We look for the pressure at which VNi3 (I4/mmm) has a change in volume per atom of -0.50 %, within 0.08 %. All runs use LDA in CP2K. At present, runs can be done only at 1.5, 3, 4.5 and 6 GPa.

At 6 GPa, the first run gives -2.09 %.
Since the first run, at an extreme setting, came out too low, settings on only one side are left. Next: 3 GPa, giving -1.07 %.
By a straight line through the last two points, the target lies near 1.3 GPa. At 1.5 GPa, the closest available, the result is -0.54 %.
This is close enough to the target, and the search ends after three runs.